The aim is to find the biaxial strain in its plane at which BiSbTe3 (single layer) has a mean nearest-neighbour distance of 3.0484 Å, within 0.0020 Å. Each run is a PBEsol calculation in GPAW. Only 0, +0.8, +1.6 and +3.2 % are possible as settings for the runs.

A first run at 0 % gives 3.0334 Å. So far the result is too low. It is known that stretching a crystal usually moves its atoms apart. This points to +1.6 % as the next setting, which gives 3.0484 Å. This result is close enough to the target, so no further run is needed.